Which of 14 crystals that contain tin has a minimum direct gap of 2.033 eV, within 0.100 eV? We calculated the minimum direct gap with PBE+D3(BJ) in the unnamed code, one candidate at a time.

Values of the mean nearest-neighbour distance from earlier calculations are collected for all candidates in the following table.

| candidate | structure | mean nearest-neighbour distance (Å) |
|---|---|---|
| Mg2SiSnO6 | R3 | 1.8854 |
| SnF4 | I4/mmm | 1.9687 |
| Sn5Se3S7 | P3m1 | 2.6243 |
| TiSn3SeS7 | Cm | 2.5043 |
| Sn3Se5S | Cm | 2.6810 |
| SnO | Pmn2_1 | 2.1490 |
| SnSeS | C2/m | 2.6358 |
| SnPbO3 | Cmcm | 2.1780 |
| Zr3SnSe7S | P3m1 | 2.6721 |
| HfSn2Se3S3 | P3m1 | 2.6204 |
| Sn3Se2S4 | P-3m1 | 2.6322 |
| MgSnO3 | P4mm | 2.0131 |
| Hf2SnSe6 | P-3m1 | 2.6870 |
| Sn3SeS5 | P3m1 | 2.6026 |

Earlier results establish a tendency within crystals that contain tin: those with a larger mean nearest-neighbour distance mostly have a smaller minimum direct gap. The candidates were chosen with this in mind.

The first candidate, Sn5Se3S7, gives a minimum direct gap of 0.840 eV. Since the result is too low, SnPbO3, whose mean nearest-neighbour distance is smaller at 2.1780 Å, was calculated next, giving 2.048 eV. With the tolerance met, this crystal is identified as the one sought.